Which of 10 crystals that contain titanium has a formation energy of -0.822 eV/atom, within 0.100 eV/atom? We calculate the formation energy with PBEsol in VASP, one candidate at a time. The next table collects the volume per atom for each candidate, as found in earlier calculations.

```json
[
  {"candidate": "TiNi2Sb", "structure": "P6_3/mmc", "volume per atom (Å³)": 14.31},
  {"candidate": "TiC", "structure": "zinc blende", "volume per atom (Å³)": 12.87},
  {"candidate": "Ti3Mo5", "structure": "C2/m", "volume per atom (Å³)": 15.36},
  {"candidate": "HfTi3Ni4Si4", "structure": "P-43m", "volume per atom (Å³)": 14.41},
  {"candidate": "TiCuAg", "structure": "P3m1", "volume per atom (Å³)": 14.91},
  {"candidate": "TiAl2Pd3", "structure": "P-3m1", "volume per atom (Å³)": 14.52},
  {"candidate": "TiVGe2", "structure": "Cmmm", "volume per atom (Å³)": 14.75},
  {"candidate": "TiFe3O6", "structure": "R3", "volume per atom (Å³)": 9.66},
  {"candidate": "Ba2SrHf2TiO9", "structure": "Cmmm", "volume per atom (Å³)": 13.48},
  {"candidate": "TiTa3O8", "structure": "P2/m", "volume per atom (Å³)": 11.39}
]
```

The choice follows a trend seen in earlier results for crystals that contain titanium. Those with a larger volume per atom mostly have a higher formation energy.

Our first choice, TiCuAg, yields 0.098 eV/atom. Too high. A smaller volume per atom should help, so we try Ba2SrHf2TiO9 (13.48 Å³) and get -3.420 eV/atom. A straight line through the last two results puts the target at a volume per atom of about 14.54 Å³. Of the candidates left, TiAl2Pd3 comes nearest (14.52 Å³), and it gives -0.809 eV/atom. The result lies within the tolerance of the target, which makes this the crystal we seek.